At which strain along [0001] under uniaxial stress does the c-axis lattice thermal conductivity at 300 K of CdS (wurtzite) come to 13.2 W/(m K), within 0.2 W/(m K)? I answered this with calculations using PBEsol in the unnamed code. Only -2, -1, 0, +1 and +2 % can be used as settings.

I started at +1 %, which gives 15.8 W/(m K).

This is above the target, and a single run does not show which way to go, so I made a second run at +2 %. It gives 16.4 W/(m K).

The change went the wrong way. Turning to the other side, at 0 %, gives 14.9 W/(m K).

A straight line through the last two runs reaches the target at about −2.3 %. The nearest available setting is −2 %, which gives 13.3 W/(m K).

This falls within the tolerance, which ends the search after four runs.